Calculations with PET-OMAD-S+D3(BJ) in UPET 0.3.1 are used to find the pressure at which the lattice parameter b of C11F7 (C2/m) equals 7.352 Å to within 0.030 Å. Within this work, runs are possible at 0, 2, 4 and 8 GPa and at no other settings.

With 8 GPa as the first setting, the result is 7.212 Å. It is known that pressure usually shortens the lattice parameters. With the present value too low, the next run therefore uses 4 GPa, which yields 7.335 Å. The run at 4 GPa, with 7.335 Å, meets the target of 7.352 Å. In all, two runs were needed.